At which share of Se replaced by Te does the formation energy of Mo4Se3S5 (Pm) come to −0.865 eV/atom, within 0.010 eV/atom? Runs with LDA in CP2K 2026.2 were made to find out. Only the settings 0, 33.3, 66.7 and 100 % were available for the runs.

At 0 %, the first run gave −0.942 eV/atom. With the first run already at the end of the available settings and its result too low, only one side was left to search. The run at 66.7 % followed and gave −0.797 eV/atom. The last two runs, joined by a straight line, met the target near 35 %. The next run used 33.3 %, as near as was available, and gave −0.864 eV/atom. This was within the tolerance, and the search ended after three runs.